We search for the strain along [001] under uniaxial stress that sets the mean nearest-neighbour distance of MgZnSe2 (Cm) to 2.479 Å within 0.001 Å. Each run uses PBEsol in GPAW. Calculations are available only at -2.4, -1.2, 0, +1.2 and +2.4 %.

We begin with 0 %, which gives 2.474 Å.

The current result is too low. It is known that stretching a crystal usually moves its atoms apart. This points to +2.4 %, which yields 2.479 Å.

With this result inside the tolerance, the search stops.